**Worked example: searching crystals that contain vanadium for a target Debye temperature**

Let us find, among 14 crystals that contain vanadium, one whose Debye temperature is 814.25 K within 20.00 K. We calculate the candidates one by one with PET-OMat-S in UPET.

For each candidate, the volume per atom is known from earlier calculations and is shown in the table.

| candidate | structure | volume per atom (Å³) |
|---|---|---|
| NbVO4 | I4_1md | 11.6 |
| VRuSb | half-Heusler | 18.4 |
| VCu4O4 | I-4 | 11.7 |
| YVAl6 | I4mm | 17.2 |
| Hf6VSiC4 | P-6m2 | 14.8 |
| VCrB2 | C2/m | 8.7 |
| Ti5VN6 | C2/m | 9.5 |
| Hf2NbVN4 | Cm | 11.0 |
| HfTiV2O8 | P1 | 11.1 |
| V5CN4 | I4/m | 8.8 |
| Nb4VN5 | C2/m | 10.7 |
| LiVSe2 | R-3m | 18.6 |
| VAl2Fe4W | P4/mmm | 12.1 |
| Na2VF6 | P-31m | 13.4 |

Earlier results for crystals that contain vanadium show that those with a larger volume per atom mostly have a lower Debye temperature. We use this to guide the choice. Starting with HfTiV2O8, we get 611.60 K. Being below the target, the result points to a smaller volume per atom. For VCrB2 (volume per atom 8.7 Å³), the calculation gave 969.59 K. Using a linear estimate through the last two points, we aim for a volume per atom of about 9.7 Å³. That leads us to Ti5VN6, with 9.5 Å³, and the result is 824.07 K. This crystal fits the target, and the search is done.